The search covers 9 crystals of space group Pm. Target: a formation energy of −2.0259 eV/atom, within 0.0700 eV/atom. Each candidate is calculated in turn, with PBEsol in the unnamed code. The mean atomic mass of all candidates is already at hand:

```
candidate     mean atomic mass (u)
NiPdPt2Si4                   83.45
TaNbSb2O10                   48.38
Cd3CoO4                      57.52
Mg4ZnCdO6                    30.92
PdPt3TeS3                   114.43
Ti4Ni3PdSi4                  48.86
Cd2Hg2TeSe3                 123.81
Mn2Fe3Ni4Pt3                 91.45
Pd3Pt3Si2Ge                 114.81
```

Earlier results cover crystals of space group Pm. In these, the formation energy is mostly higher where the mean atomic mass is higher. The search uses this as a guide.

1. Candidate one is PdPt3TeS3. Result: −0.3331 eV/atom.
2. The result exceeds the target. So the search moves to a lower mean atomic mass, picking Mg4ZnCdO6 (30.92 u). The result is −2.2107 eV/atom.
3. By a linear estimate, the target lies near a mean atomic mass of 39.14 u. The next candidate is TaNbSb2O10 (48.38 u), the closest left. It gives −2.0114 eV/atom.

The result matches −2.0259 eV/atom. This crystal is the answer.